Among 13 crystals of space group P-3m1, the aim is to find a crystal with an effective hole mass of 0.499 mₑ, within 0.060 mₑ. The calculations use r2SCAN+rVV10 in VASP and treat one candidate at a time.

The following table lists the band gap of each candidate, taken from earlier calculations.

| candidate | band gap (eV) |
|---|---|
| LaScAl2O6 | 4.00 |
| PtSnS4 | 1.07 |
| GeAs4Te6S | 0.40 |
| ZnCdSe2 | 1.42 |
| MgH2O2 | 5.28 |
| LaYAl2O6 | 4.12 |
| GeH | 1.27 |
| Sc2Ge2Te5 | 0.78 |
| Ga2Ge2O5 | 0.67 |
| ZnCdTe2 | 0.60 |
| TiSn2Se4S2 | 0.32 |
| Sc4GeTe7 | 0.67 |
| Sc2Ge2Se5 | 0.95 |

The search is guided by earlier results for crystals of space group P-3m1, in which those with a larger band gap mostly also have a larger effective hole mass. Starting with LaScAl2O6, the calculation gives 1.694 mₑ. The result lies above the target. The next candidate therefore has a smaller band gap: TiSn2Se4S2, at 0.32 eV, which gives 0.481 mₑ. This is the crystal sought, since its result meets the target of 0.499 mₑ.